Density of states near the Fermi level of Sn (I4_1/amd) as a function of share of Sn replaced by Si

This section finds, by PBE calculations in Quantum ESPRESSO 7.5, the share of Sn replaced by Si at which the density of states near the Fermi level of Sn (I4_1/amd) comes within 0.006 states/eV per atom of 0.476 states/eV per atom. Calculations are available only at 0, 12.5, 50, 75 and 100 %.

Run 1: 75 %, result 0.384 states/eV per atom. Too low, and with a single point the direction is undetermined. A second run at 12.5 % yields 0.459 states/eV per atom.

The value moved toward the target without reaching it, so the setting is taken further, to 0 %. Result: 0.477 states/eV per atom. This meets the target within the tolerance. No further runs were made.